This section describes a search among 10 crystals that contain copper for an elastic constant C12 of 154.44 GPa, within a tolerance of 4.00 GPa. Each candidate was calculated in turn with MACE-MPA-0 as implemented in MACE. The following table lists the volume per atom of each candidate, taken from earlier calculations.

```
candidate	structure	volume per atom (Å³)
AlNiCuAg	P4mm	13.57
HfTiAlCuO6	R3	10.58
Ga2CuPS2	I-4m2	19.86
Zn3CuO4	P3m1	12.27
Cu3Rh	R-3m	12.81
FeCo3Cu3W	P-4m2	11.82
AlCuAg2	P4/mmm	15.57
InNiCu	I4mm	14.48
Sc2CuO4	I4/mmm	10.92
InCu3Au3Sn5	P3m1	21.59
```

In earlier results for crystals that contain copper, the volume per atom and the elastic constant C12 mostly move in opposite directions, so that a larger volume per atom goes with a lower elastic constant C12. We use this to pick candidates.

The search begins with AlNiCuAg. Its elastic constant C12 is 95.02 GPa. This is below the target, so we turned to HfTiAlCuO6, whose volume per atom of 10.58 Å³ is smaller. Its result is 164.07 GPa. Fitting a straight line to the last two results gives a volume per atom of about 11.00 Å³ for the target. The next candidate is Sc2CuO4 (10.92 Å³), the nearest one remaining, which gives 188.63 GPa. For Sc2CuO4, the value moved away from the target instead of toward it. Clearly the volume per atom is not the only factor, but the search goes on. Since the result is too high, we moved to a larger volume per atom and calculated Cu3Rh (12.81 Å³), obtaining 114.45 GPa. The linear estimate based on the last two results is a volume per atom of about 11.79 Å³. We therefore calculated FeCo3Cu3W, whose volume per atom of 11.82 Å³ is the closest among those left, and obtained 153.24 GPa. This crystal is the one we were looking for, and the search ends here.